Target: a longitudinal speed of sound of 5.54 km/s, within 0.20 km/s, among 12 crystals of space group P4/mmm. Candidates were calculated one by one with r2SCAN in VASP. Previous calculations provide the mean nearest-neighbour distance for every candidate, listed below.

| candidate | mean nearest-neighbour distance (Å) |
|---|---|
| SrAuO2 | 2.265 |
| CsGeI2Br | 3.115 |
| ZrSiCN | 2.172 |
| CsGeI2F | 2.874 |
| Th2AsP | 3.123 |
| CsGeI2Cl | 3.049 |
| HfTaGe2 | 2.649 |
| BaCaZr2O6 | 2.237 |
| Sn2TeS | 3.063 |
| Mg3BN3 | 1.749 |
| CoSiGe | 2.351 |
| Zr2PC | 2.510 |

Among earlier results for crystals of space group P4/mmm, those with a larger mean nearest-neighbour distance mostly have a lower longitudinal speed of sound, which guides the choice here.

For CsGeI2Cl, the first candidate, the longitudinal speed of sound is 3.10 km/s.

Too low. A smaller mean nearest-neighbour distance should help, so Zr2PC (2.510 Å) comes next, giving 7.51 km/s.

A linear estimate from the last two points suggests a mean nearest-neighbour distance near 2.751 Å. The closest remaining candidate is HfTaGe2, at 2.649 Å, giving 4.60 km/s.

The closest result was 4.60 km/s, obtained for HfTaGe2. That is not close enough, as the results and the guiding rule indicate a mean nearest-neighbour distance between 2.510 Å and 2.649 Å, and no candidate left untried lies in that range. The search therefore closes without a result.